## Band gap of SiGeN2O (P2_1) as a function of biaxial strain in the (100) plane

At which biaxial strain in the (100) plane does the band gap of SiGeN2O (P2_1) reach 3.490 eV, within 0.020 eV? We answer this with calculations using PBE in VASP 6.6.1. For this question, the set of allowed settings is fixed: -2, -1, 0, +1 and +2 %.

Run 1 is at 0 % and gives 3.638 eV. Too high. A single run does not say which way to change the setting, so the next run is at +2 %. It gives 3.328 eV. A straight line through the last two runs reaches the target at about +1.0 %. The nearest available setting is +1 %, and it gives 3.490 eV. No further runs are needed, because this value is within the tolerance. In total, the search took three runs.